### Searching selenium-doped crystals for a chosen change in volume per atom

The goal was to find, among 15 selenium-doped crystals, a crystal with a change in volume per atom of 3.4 %, give or take 0.2 %. Candidates were calculated one by one with PET-MAD-S 1.6 in UPET 0.3.1.

The table below shows the distance to the site's neighbours for every candidate, taken from earlier calculations.

| candidate | crystal structure | defect | mean distance to neighbours (Å) |
|---|---|---|---|
| Ir2P | antifluorite | Se-doped, cell of 24 atoms | 2.46 |
| Nb2WCN2 | P3m1 | Se-doped, cell of 24 atoms | 2.41 |
| PdTe | NiAs type | Se-doped, cell of 32 atoms | 2.76 |
| SnS | Pnma | Se-doped, cell of 32 atoms | 2.76 |
| Cu4ICl3 | R3m | Se-doped, −1% biaxial strain in the (111) plane, cell of 32 atoms | 2.29 |
| B6AsP5 | Cm | Se-doped, cell of 24 atoms | 2.09 |
| Mg3TeC | Pm-3m | Se-doped, cell of 40 atoms | 3.11 |
| Al5GaAs2P4 | Cm | Se-doped, cell of 36 atoms | 2.70 |
| Ga6AsP5 | P3m1 | Se-doped, cell of 36 atoms | 2.55 |
| B13C2 | R-3m | Se-doped, cell of 30 atoms | 1.87 |
| In2IBr | Amm2 | Se-doped, cell of 24 atoms | 2.77 |
| GaP | zinc blende | Se-doped, cell of 32 atoms | 2.53 |
| In3AsPN | P3m1 | Se-doped, cell of 24 atoms | 2.67 |
| GaB2P3 | P3m1 | Se-doped, cell of 24 atoms | 2.09 |
| MoP | WC type | Se-doped, +2% biaxial strain in the (0001) plane, cell of 36 atoms | 2.53 |

Among selenium-doped crystals, a larger distance to the site's neighbours had mostly gone together with a smaller change in volume per atom in earlier results. The search made use of this.

The search began with Se-doped In2IBr, which gave −2.4 %.

The result fell short, so a crystal with a smaller distance to the site's neighbours came next. Se-doped B13C2, at 1.87 Å, gave 3.3 %.

With that result, the search had found its crystal after two runs.